We want to find the strain along [001] under uniaxial stress at which MgO (rock salt) has a uniaxial stress of 4.88 GPa, within 0.60 GPa. The runs are done with LAK, using VASP. We should keep in mind that runs can only be made at the following settings: -2, -1, +1 and +2 %.

At +1 %, the starting point, the result is 2.51 GPa. The value so far is too low. Since more stretching needs more tensile stress, the next setting should lie on the side this indicates, and so we take +2 %, which gives 4.73 GPa. That meets the tolerance, and we can stop after two runs.